## Which of the crystals of space group R3m has the wanted effective hole mass?

Using PBEsol calculations in VASP 6.6.1, one crystal at a time, we look among 11 crystals of space group R3m for an effective hole mass of 0.7 mₑ, within 0.1 mₑ.

We start from what earlier calculations have already established, namely the band gap of each candidate, given in the table that follows.

```
candidate   band gap (eV)
Al3Ga4P7              1.4
MnCdTeSe              0.3
ZnAlAsSe              1.3
CuSeCN                1.8
Mg3ScGaO6             2.7
CuSbSeO               0.3
ZrTiPb2O6             2.5
Na2Cd3SeS3            1.2
Al8Sb3AsP4            0.5
NaBiTe2               0.9
Bi3AsS3               1.0
```

For crystals of space group R3m, earlier results indicate that band gap and effective hole mass mostly rise together: those with a larger band gap tend to have a larger effective hole mass. We let this steer the search.

1. For ZnAlAsSe, our first candidate, the result is 0.2 mₑ.
2. That falls short, so we pick a candidate with a larger band gap, namely Mg3ScGaO6 (2.7 eV), which yields 1.2 mₑ.
3. The straight line through the two latest results meets the target at a band gap of about 2.0 eV. Among the remaining crystals CuSeCN, with 1.8 eV, is closest, and its result is 0.5 mₑ.
4. This is too low, so we turn to a crystal with a larger band gap: ZrTiPb2O6, whose band gap is 2.5 eV. It gives 0.6 mₑ.

We have therefore found the crystal we were looking for, after four runs in total.